Crystals that contain beryllium screened for a given density

Calculations with PBE in VASP 6.6.1 were run one candidate at a time to find which of 10 crystals that contain beryllium had a density of 2.346 g/cm³, within 0.200 g/cm³. The known mean atomic mass of each candidate is given below.

```
candidate          mean atomic mass (u)
Be16H (P1)                          8.5
Dy2Be3O (P-62m)                    61.3
KBe4I (P4/mmm)                     33.7
TiBe14Al5 (P1)                     15.4
Be2NiH (P4/mmm)                    19.4
Mg4Zn3Be5S12 (P1)                  30.1
Be6S (P-31m)                       12.3
Be4Os (I4/mmm)                     45.3
BeTlCl2 (C2/m)                     71.1
Be4Se (Pm-3m)                      23.0
```

Previous results for crystals that contain beryllium pointed to a higher density in those with a higher mean atomic mass, and this served as the guide for the search.

First, Mg4Zn3Be5S12 was calculated, giving a density of 2.706 g/cm³. With the result too high, we chose Be4Se, whose mean atomic mass of 23.0 u was lower. Its calculation gave 3.076 g/cm³. Be4Se did not follow the rule of thumb, and its result ended further from the target. The mean atomic mass therefore did not fully decide the outcome, and we carried on. Since the value was too high, the next candidate had a lower mean atomic mass. This was TiBe14Al5, with a mean atomic mass of 15.4 u, and it gave 2.350 g/cm³. This was the crystal in question, found after three runs.